Selecting among point defects in crystals that contain oxygen by defect formation energy

The question to be answered is which of 11 point defects in crystals that contain oxygen has a defect formation energy of 4.40 eV, within 0.20 eV. The defect formation energy is calculated for one candidate at a time with PBE in GPAW.

Earlier calculations provide the outward shift of the neighbours for every candidate, as given in the following table.

\begin{tabular}{lrrr}
\hline
candidate & crystal structure & defect & mean outward shift of neighbours (Å) \\
\hline
HfTiO4 & P2\_1/m & O vacancy (next to 2 Hf and 1 Ti), cell of 23 atoms & -0.1 \\
GeO2 & P4\_2/mnm & O vacancy, cell of 23 atoms & 0.0 \\
Bi2SeO2 & I4/mmm & Se-on-Bi antisite, cell of 25 atoms & 0.0 \\
BaZrO3 & cubic perovskite & O vacancy, cell of 39 atoms & 0.0 \\
AlInO3 & P6\_3/mmc & Al vacancy, cell of 29 atoms & 0.2 \\
SiGe2SnO8 & Cmm2 & O vacancy (next to 2 Ge and 1 Sn), cell of 23 atoms & -0.1 \\
KCaCO3F & P-6m2 & O vacancy, cell of 27 atoms & -0.2 \\
GeSnO4 & Cmmm & O vacancy (next to 2 Ge and 1 Sn), cell of 23 atoms & -0.2 \\
Y2SeO2 & P-3m1 & O vacancy, cell of 29 atoms & 0.1 \\
Ba2ZrHfO6 & P4/mmm & O vacancy (next to 1 Hf and 1 Zr), cell of 29 atoms & 0.0 \\
ScIn3O6 & R3 & In vacancy (site 1 of 3), cell of 29 atoms & 0.2 \\
\hline
\end{tabular}

Earlier results for point defects in crystals that contain oxygen show a tendency for a larger outward shift of the neighbours to go with a higher defect formation energy, and this tendency guides the search.

A first calculation is made for the O vacancy in Y2SeO2, giving 6.17 eV. This is too high, so a crystal with a smaller outward shift of the neighbours is taken next: the O vacancy in GeO2, whose outward shift of the neighbours is 0.0 Å. It gives 4.30 eV. Since the target of 4.40 eV is met within the tolerance, this crystal is taken as the answer.